At which biaxial strain in the (0001) plane does the strain normal to the plane of ZrSnSe4 (P-3m1) reach −0.772 %, within 0.070 %? We answer this with MACE-MPA-0+D3(BJ) calculations in MACE 0.3.16. Our setup supports runs at -2.4, -1.2, +1.2 and +2.4 % only.

Starting at −2.4 %, the calculation gives 0.735 %. Because a crystal that is stretched in a plane usually gets thinner across it, a result that is too high points to +1.2 % as the next setting. That run gives −0.323 %. From a linear estimate on the last two points, the target lies at about +2.7 %. The run at the nearest setting, +2.4 %, gives −0.727 %. With the result inside the tolerance around the target of −0.772 %, the search finishes after three runs.